**Finding the share of Se replaced by S that gives Bi2Te2Se (single layer) the wanted mean nearest-neighbour distance**

In this exercise, the share of Se replaced by S is varied until the mean nearest-neighbour distance of Bi2Te2Se (single layer) lies within 0.003 Å of 3.078 Å. The mean nearest-neighbour distance is calculated with PBE in SIESTA. Runs can only be set up at the following settings: 0, 33.3, 66.7 and 100 %.

We start at 66.7 % and obtain 3.071 Å.

The value is too low. One run alone does not tell the direction, so we try 33.3 % next and get 3.086 Å. Between the neighbouring settings 33.3 % and 66.7 %, the results bracket 3.078 Å, yet both miss the tolerance. Of the two, 66.7 % comes closest with 3.071 Å. Interpolating linearly, the target would be reached near 51 %.